Which of 15 crystals of space group Pmmm that contain rhodium has a minimum optical phonon frequency of 133.3 cm⁻¹, within 3.0 cm⁻¹? The minimum optical phonon frequency is calculated with PET-OMat-S in UPET, one candidate at a time.

In the following table, the volume per atom known from earlier calculations is shown for each candidate.

| candidate | volume per atom (Å³) |
|---|---|
| Ti2GaRh | 15.3 |
| TaCoRhIr | 14.0 |
| Hf2GaRh | 17.9 |
| AlFePtRh | 14.0 |
| FeCoPdRh | 13.3 |
| NbCoRhRu | 14.0 |
| Ti4Al7Rh | 15.7 |
| Nb2GaRh | 16.2 |
| RhIrWMo | 15.0 |
| AlAgPtRh | 15.2 |
| TaCoRhRu | 13.9 |
| CuRh3 | 13.6 |
| FeNiPdRh | 13.2 |
| NiRhRu2 | 13.2 |
| TiAlCoRh | 13.5 |

For crystals of space group Pmmm that contain rhodium, a lower minimum optical phonon frequency has mostly been found together with a larger volume per atom in earlier results, and candidates are chosen on this basis.

Starting with Ti2GaRh, the result is 110.5 cm⁻¹.

As the value lies below the target, AlFePtRh is selected, having a smaller volume per atom of 14.0 Å³. It gives 93.4 cm⁻¹.

For AlFePtRh, the rule of thumb fails, as the result departs from the target. Other factors besides the volume per atom must play a part, and the search proceeds. As the value lies below the target, FeNiPdRh is selected, having a smaller volume per atom of 13.2 Å³. It gives 132.1 cm⁻¹.

The target, 133.3 cm⁻¹, is met by this crystal, which is therefore the one sought.